The aim is to find, among 15 crystals of space group I-4m2, one with a Fermi velocity of 10.886 ×10⁵ m/s, give or take 0.300 ×10⁵ m/s. Candidates are calculated one by one with PBE in CP2K.

From previous calculations, the volume per atom of every candidate is known. The table lists them.

```
candidate	volume per atom (Å³)
TaGe	18.20
AlCuAg2	15.64
GaSi	17.28
SiPb	24.73
NbNiSi2	13.64
PdPtGe	17.14
GaIn	24.56
GaPb	26.87
GePb	26.70
NiPtSi	14.26
NbAl2Co	14.51
PtSi	15.87
MgCdSi	22.93
NbAl2Ru	15.35
TaAl2Ru	15.37
```

In earlier results for crystals of space group I-4m2, a higher Fermi velocity mostly came with a larger volume per atom, so the volume per atom serves as a guide. First up is TaAl2Ru, which gives 4.461 ×10⁵ m/s. Since the value falls short, we turn to GaIn, with a larger volume per atom of 24.56 Å³. The result is 12.607 ×10⁵ m/s. Using a linear estimate, a volume per atom of about 22.62 Å³ should hit the target. The best match left is MgCdSi, with 22.93 Å³, and its result is 6.964 ×10⁵ m/s. Result: no crystal found. The expected volume per atom is somewhere between 22.93 Å³ and 24.56 Å³, going by the data so far and the rule used to pick candidates. No untried candidate lies in that interval. For reference, the closest value came from GaIn: 12.607 ×10⁵ m/s.